### Finding the biaxial strain in the (010) plane at which Si3Ge3N8 (C2) reaches a target minimum direct gap

At what biaxial strain in the (010) plane is the minimum direct gap of Si3Ge3N8 (C2) 2.97 eV, to within 0.02 eV? We find out with PBE calculations in GPAW. Runs are possible only at -1, 0, +1 and +2 %.

At +2 %, the first result is 2.63 eV. The first run uses the setting at one end of the range and gives a value that is too low. Only settings on one side remain, so +1 % comes next. It gives 2.76 eV. The last two runs, joined by a straight line, point to about -0.6 %. The next run, at -1 %, the nearest available setting, gives 2.96 eV. The result is close enough to the target of 2.97 eV. The search stops here.